The question is which of 12 crystals that contain aluminium has an elastic constant C11 of 122 GPa. A tolerance of 10 GPa is allowed. Each candidate is calculated one at a time with PBE in VASP 6.6.1.

The table gives the formation energy for each candidate. These values come from earlier calculations.

| candidate | formation energy (eV/atom) |
|---|---|
| Al2Ga3InN6 (P-4m2) | −0.64 |
| AlInAs2 (P-4m2) | −0.35 |
| SrZrAl2O6 (P4/mmm) | −2.93 |
| HfAl2GeO6 (P4/mmm) | −2.38 |
| AlInTe3 (P6_3/mmc) | −0.19 |
| Al3RhIr2 (P4/mmm) | −0.99 |
| Al3GaIn2As6 (P3m1) | −0.35 |
| AlCoAgPt (P4mm) | −0.16 |
| AlP (zinc blende) | −0.63 |
| Al2GaInN4 (P-4m2) | −0.74 |
| AlAsO3 (R3m) | −2.03 |
| Al5SbAs3P (R3m) | −0.41 |

For crystals that contain aluminium, formation energies and elastic constants C11 mostly move in opposite directions in earlier results. So a higher formation energy points to a lower elastic constant C11. The choice follows this rule.

The search begins with AlInTe3. It gives 53 GPa.

The value is too low. We choose Al2Ga3InN6, whose formation energy is lower, at −0.64 eV/atom. It returns 326 GPa.

Too high. The next candidate needs a higher formation energy. We take AlInAs2, at −0.35 eV/atom. The result is 107 GPa.

Too low. The next candidate needs a lower formation energy. We take Al5SbAs3P, at −0.41 eV/atom. The result is 122 GPa.

Target reached: Al5SbAs3P gives 122 GPa. In total, four runs were made.